The task is to find which of 13 crystals that contain selenium reaches a volume per atom of 31.0 Å³ ±0.7 Å³. Candidates are run one by one with LDA in the unnamed code.

For all candidates the mean atomic mass is known already:

| candidate | structure | mean atomic mass (u) |
|---|---|---|
| Pt2Se3S | P3m1 | 109.9 |
| Ta2SeO3 | P3m1 | 81.5 |
| Ge3SnSe2S6 | R-3m | 57.2 |
| TaMo2SnSe8 | P-6m2 | 93.6 |
| Sc2SeO2 | I-4m2 | 40.2 |
| ZnCd2Te2Se | Imm2 | 104.1 |
| NbW3Se2S6 | P3m1 | 82.9 |
| TaMo2SnSe3S5 | P3m1 | 74.1 |
| TaMo2SnSe6S2 | P-6m2 | 85.8 |
| TeSeO6 | R-3 | 37.8 |
| Mg3Hg5Te6Se2 | R3m | 125.0 |
| Cs2RbTaSe8 | I-42m | 97.0 |
| Li3PSe2S2 | Fmm2 | 34.2 |

The choice uses a trend from earlier results for crystals that contain selenium: where the mean atomic mass is higher, the volume per atom is mostly larger too.

First up: Li3PSe2S2, giving 19.8 Å³.

Fell short. Next, TaMo2SnSe6S2, whose mean atomic mass is higher at 85.8 u, gives 20.1 Å³.

As the value fell short of the target, Mg3Hg5Te6Se2, whose mean atomic mass is higher at 125.0 u, was calculated next and gave 31.4 Å³.

So this one matches 31.0 Å³, and the search ends here.